## A worked example: screening crystals that contain tellurium by Fermi velocity

Our goal is a crystal with a Fermi velocity of 2.885 ×10⁵ m/s, within 0.300 ×10⁵ m/s, chosen from 13 crystals that contain tellurium. The calculations use PBE in GPAW, and we run them for one candidate at a time. The crystal structures used here were relaxed beforehand with a different method, PBEsol.

For each candidate, the mean atomic mass is already available. The table below lists it.

| candidate | mean atomic mass (u) |
|---|---|
| MgCoTe2 (P-4m2) | 84.6 |
| HgTe (I-4m2) | 164.1 |
| HgCdTe2 (R-3m) | 142.1 |
| ZnPbTe2 (R-3m) | 131.9 |
| CrNiTe2 (P-3m1) | 91.5 |
| MnFeTe2 (P-3m1) | 91.5 |
| InTe (rock salt) | 121.2 |
| Mn2TeSe (P-4m2) | 79.1 |
| InAuTe2 (R3m) | 141.7 |
| PtTe (rock salt) | 161.3 |
| ZnHgTeSe (Amm2) | 118.1 |
| CuBiTe2 (P3m1) | 131.9 |
| PdPtTe2 (P-3m1) | 139.2 |

Earlier calculations on crystals that contain tellurium show a trend that guides our choice: crystals of this kind with a higher mean atomic mass mostly have a higher Fermi velocity.

To begin, we calculate CrNiTe2 and obtain a Fermi velocity of 3.918 ×10⁵ m/s. To bring the value down, a crystal with a lower mean atomic mass is needed. MgCoTe2, with a mean atomic mass of 84.6 u, gives 2.857 ×10⁵ m/s. Because this result is within the tolerance, this crystal is the one we were looking for.